Runs with PBEsol in VASP are used to find the biaxial strain in the (001) plane at which GaAlP2 (Pmn2_1) reaches a minimum direct gap of 1.49 eV. A deviation of up to 0.01 eV is accepted. Calculations are available only at -3, -1.5, 0, +1.5 and +3 %.

The starting point is 0 %. There the value is 1.45 eV.
The result is too low. A single run cannot show the direction. The next run is at +3 %, and it gives 1.12 eV.
The last step went the wrong way. The next run is at -1.5 %, on the other side. It gives 1.49 eV.
The result matches the target of 1.49 eV within the tolerance. No further run is needed.